What pressure brings the lattice parameter a of Ba2N (R-3m) to 3.946 Å, within 0.009 Å? This was settled by calculations with r2SCAN, using the unnamed plane-wave code. The answer has to be looked for among 0, 0.5, 1 and 2 GPa, since runs are possible at these settings only.

A first run was made at 0.5 GPa and gave 3.987 Å. Because the result so far was too high and pressure usually shortens the lattice parameters, 2 GPa was chosen next. It gave 3.918 Å. From a straight line through the last two runs, the target is expected at about 1.39 GPa. The closest available setting is 1 GPa, and it gave 3.963 Å. Neither 1 GPa nor 2 GPa gives a result within the tolerance, although the target of 3.946 Å lies between their results and no available setting lies between them. The closest value, 3.963 Å, was obtained with 1 GPa. The target would be reached at about 1.38 GPa on a straight line between the two.